# Crystals that contain selenium screened for bulk modulus

To identify a crystal with a bulk modulus of 52.20 GPa (tolerance 3.00 GPa) among 10 crystals that contain selenium, candidates were calculated sequentially with PBEsol in the unnamed code. Values of volume per atom for each candidate, from earlier calculations, are listed below.

```
candidate	structure	volume per atom (Å³)
Cd6SeS5	P-4m2	25.241
Cd4SeS3	P3m1	25.522
PtPbTeSe	P4/mmm	23.936
Al2GeSe	I-42d	23.622
GeSn3Se8	C2	29.566
AlIn3Se4	Pm-3m	23.517
Li2Al2SeS3	C2	20.342
PdSe	P4_2/m	19.471
ScCuSe2	I-42d	23.514
SrMnSeO6	P312	12.437
```

The selection uses a trend from earlier results for crystals that contain selenium: where the volume per atom is larger, the bulk modulus is mostly lower.

SrMnSeO6 is calculated first and gives 115.96 GPa. Above target. Next is AlIn3Se4, with a larger volume per atom (23.517 Å³). Result: 61.52 GPa. The linear estimate is a volume per atom of about 25.414 Å³. Among the candidates not yet calculated, Cd4SeS3 is closest with 25.522 Å³. It gives 58.57 GPa. The result exceeds the target. The next candidate has a larger volume per atom: GeSn3Se8 (29.566 Å³), which gives 13.89 GPa. The search terminates here, after four runs, with no crystal found. The current results, read against the search rule, indicate a volume per atom between 25.522 Å³ and 29.566 Å³ for the wanted crystal. No remaining candidate has a volume per atom within these limits. The closest computed value was 58.57 GPa, for Cd4SeS3.